The aim is to find, among 12 crystals that contain zinc, a crystal whose band gap is 1.460 eV within 0.100 eV. Each candidate is calculated in turn with HSE06@PBE in GPAW. All crystal structures had previously been relaxed using r2SCAN.

Below, each candidate is listed with its known mean atomic mass.

```
candidate           mean atomic mass (u)
K4ZnBi2 (C222_1)                   91.39
Mg2Zn3HgS6 (P3m1)                  53.14
MgZn3Cd4O8 (Pm)                    49.88
Zn3Se2S (I-4m2)                    64.36
MgZn4O5 (P3m1)                     36.58
Mg2Zn5CdO8 (P1)                    38.49
MgZr2ZnO6 (Cm)                     36.81
ZnAlGaO4 (Imma)                    32.30
Mg2ZnHgTe3S (Pmm2)                 91.18
MgZn2Hg2S5 (Imm2)                  71.65
ZnCd3Se4 (Amm2)                    89.81
Zn6Te5S (P-4m2)                    88.53
```

We rely on a trend found in earlier results for crystals that contain zinc. A higher mean atomic mass there mostly comes with a smaller band gap. This trend informs which candidate to try.

1. The first candidate is Mg2Zn3HgS6, with a band gap of 2.013 eV.
2. The value lies above the target. The next choice is MgZn2Hg2S5, with a higher mean atomic mass of 71.65 u. It gives 2.024 eV.
3. Contrary to the expected trend, MgZn2Hg2S5 lies further from the target. The mean atomic mass alone does not decide the outcome. Since the value is too high, Zn6Te5S is taken next for its higher mean atomic mass of 88.53 u. The result is 1.967 eV.
4. Since the value is too high, K4ZnBi2 is taken next for its higher mean atomic mass of 91.39 u. The result is 0.939 eV.
5. The value lies below the target. The next choice is ZnCd3Se4, with a lower mean atomic mass of 89.81 u. It gives 1.430 eV.

This crystal is the one that was sought. Its value matches the target of 1.460 eV within the tolerance.